Search among films that contain fluorine for a prescribed ionisation energy

The search concerns which of 15 films that contain fluorine has an ionisation energy of 6.8 eV to within 0.1 eV. Candidates are evaluated one by one using PBE in Quantum ESPRESSO.

The band gap of each candidate, as known from earlier calculations, is listed in the following table.

| candidate | crystal structure | film | band gap (eV) |
|---|---|---|---|
| KAlF4(100) | – | 7 Å, F at the surface | 6.4 |
| Na3Ag2F5(010) | Immm | 9.7 Å | 1.5 |
| BaSrF4(11-20) | R-3m | 6.5 Å | 5.2 |
| KAlBrF3(100) | – | 7 Å, Br at the surface | 4.4 |
| KCaCO3F(11-20) | P-6m2 | 10.3 Å | 4.0 |
| AlFeF5(100) | Immm | 7.2 Å | 0.2 |
| CaF2(111) | fluorite | 6.3 Å | 6.5 |
| YAgF4(11-20) | R-3m | 4.0 Å | 2.9 |
| Cs2GaAgF6(110) | Fm-3m | 6.4 Å | 2.8 |
| NaF(001) | rock salt | 7.0 Å | 5.5 |
| Cs2GeF6(110) | Fm-3m | 13.0 Å | 5.8 |
| Cs2HF(11-20) | R-3m | 6.6 Å | 2.3 |
| LiAgF2(110) | I-42d | 5.5 Å | 2.4 |
| MgF2(001) | rutile | 6.2 Å | 6.2 |
| Ca2ClF3(11-20) | R3m | 7.8 Å | 5.1 |

In previous results for films that contain fluorine, the band gap and the ionisation energy tend to rise together, so a larger band gap is taken to indicate a higher ionisation energy when candidates are selected.

A value of 3.1 eV is obtained for Cs2HF(11-20), the first candidate. The result lies below the target, and the next candidate is therefore CaF2(111), whose band gap is larger at 6.5 eV. A value of 8.0 eV is obtained. A straight line through the last two results places the target at a band gap of about 5.5 eV. Of the remaining candidates, NaF(001) (5.5 eV) lies closest and gives 6.8 eV. The target of 6.8 eV is thus met by this crystal, and no further candidates were examined.